We looked for the biaxial strain in the (001) plane that brings the minimum direct gap of AlGa2N3 (Cm) to 2.48 eV (tolerance 0.01 eV), calculating with PBEsol in ABINIT. We can carry out calculations at -1.5, -0.75, 0, +0.75 and +1.5 %, and at no other settings.

The run at 0 % comes out at 2.56 eV.

That is too high, and one run does not show which way to go, so we tried +0.75 % next, which gives 2.48 eV.

That meets the tolerance, and the search finishes after two runs.